We search 13 crystals of space group I4/mmm for a crystal with a minimum direct gap of 1.5 eV, accepting deviations up to 0.1 eV. Each candidate is calculated separately with r2SCAN in GPAW 26.7.0.

Already available for every candidate is the mean atomic mass, listed in the following table.

| candidate | mean atomic mass (u) |
|---|---|
| CsAgO | 85.59 |
| Li2PdH4 | 17.76 |
| Au5Cl4F | 114.56 |
| Cs2Sr2BrCl5 | 69.82 |
| Mg4CBr4 | 47.65 |
| BaAu2S2 | 119.08 |
| Sr2PbO4 | 63.78 |
| KAgO | 54.32 |
| Cs2Sn2BrCl5 | 76.04 |
| Y2TeO2 | 67.48 |
| SrSe2 | 81.85 |
| MgPb2TeSe2 | 120.71 |
| SrLi2Ta2O7 | 47.95 |

Earlier results for crystals of space group I4/mmm show that those with a higher mean atomic mass mostly have a smaller minimum direct gap, and this guides the choice of the next candidate.

The first candidate is KAgO, for which the minimum direct gap comes out as 2.0 eV. To bring the value down toward the target, a crystal with a higher mean atomic mass is chosen next: Y2TeO2, at 67.48 u, which gives 2.8 eV. With Y2TeO2 the value moved in the wrong direction, so the mean atomic mass alone does not decide the result. Nevertheless, the search is continued. Because the last result is too high, we move to CsAgO, whose mean atomic mass of 85.59 u is higher. The calculation yields 1.8 eV. Since the result lies above the target, we turn to a crystal with a higher mean atomic mass, namely BaAu2S2 at 119.08 u. It gives 0.4 eV. This is too low, so the next candidate should have a lower mean atomic mass. We choose Au5Cl4F, whose mean atomic mass is 114.56 u, and obtain 1.6 eV. Since the value falls inside the tolerance, the search ends here with this crystal as the one sought.